We seek the biaxial strain in the (0001) plane at which YScAlN3 (P3m1) has a density of 5.08 g/cm³, to within 0.01 g/cm³. The answer comes from SevenNet-l3i5 calculations run in SevenNet. No settings other than -3, -2, -1 and 0 % can be run.

The initial run is made at 0 % and gives 4.85 g/cm³.

The value so far is too low. It is known that stretching a crystal usually lowers its density. The next run therefore uses −1 %, which gives 4.93 g/cm³.

Fitting a straight line through the last two runs suggests about −2.9 %. At −3 %, the nearest available setting, the value is 5.08 g/cm³.

This meets the target of 5.08 g/cm³ within the tolerance. Three runs were needed in total.